To find the biaxial strain in the (0001) plane that brings the strain normal to the plane of TiWN (P31m) to 2.18 % within 0.20 %, a series of PBE calculations was run in GPAW 26.7.0. Calculations are, however, available only at -2.4, -1.2, +1.2 and +2.4 %, so the answer must be drawn from these settings alone.

Starting at -1.2 %, one obtains 1.06 %.

-2.4 % is the setting taken next. The reasoning is straightforward: the value is at present too low, and a crystal that is stretched in a plane usually gets thinner across it. At -2.4 % the calculation gives 2.19 %.

The target of 2.18 % is thereby met to within the tolerance, and the search stops here.